The search concerned MgScPtSi (P6_3mc): at which strain along [1-100] under uniaxial stress would its density of states near the Fermi level be 0.302 states/eV per atom, within 0.006 states/eV per atom? It was carried out with revPBE in SIESTA. All structures used here had first been relaxed with PBEsol. Only the settings -4.5, -3, -1.5 and 0 % were open to calculation.

A first run was made at -3 %. It gave 0.333 states/eV per atom. The value was too high. Since one run alone did not indicate the direction, a second one followed at -4.5 %, giving 0.413 states/eV per atom. The change had moved the value away from the target. The search therefore turned to the other side, at 0 %, which gave 0.287 states/eV per atom. Since the results at -3 % and 0 % lay on either side of the target, -1.5 % was chosen next, between them. The value there was 0.302 states/eV per atom. This result met the target of 0.302 states/eV per atom within the tolerance, which ended the search after four runs.